Finding the pressure that gives BP (zinc blende) the wanted width of the top valence band

This search concerns BP (zinc blende). We want the pressure at which its width of the top valence band is 5.66 eV, within 0.02 eV. All runs use PBEsol in the unnamed plane-wave code. Only the settings -1, 0, 0.9, 2.1, 4.5, 9, 15, 22.5 and 30 GPa can be used for the runs.

We start at 0 GPa. The result is 5.60 eV. This falls short of the target. One point is not enough to choose a direction. At 0.9 GPa we get 5.63 eV. From the last two runs, a straight line points to about 1.80 GPa. We use 2.1 GPa, the nearest available setting. The result is 5.67 eV. This lies within the tolerance. The search took three runs.